The aim here is to find the strain along [001] under uniaxial stress at which Sc3GaInN5 (I4mm) has a mean nearest-neighbour distance of 2.171 Å to within 0.001 Å. We address this with PBEsol in Quantum ESPRESSO 7.5. Runs are available at -1, -0.5, 0, +0.5 and +1 % and at no other settings.

Our first calculation was done at 0 %. It yields 2.165 Å. The value so far is too low. Since stretching a crystal usually moves its atoms apart, the next run moved to +1 %, which gave 2.175 Å. From a straight line through the last pair of results, the target should be reached near +0.60 %. The nearest setting available to us is +0.5 %, and it yields 2.171 Å. That result lies within the tolerance, and no further runs were needed. The search took three runs in total.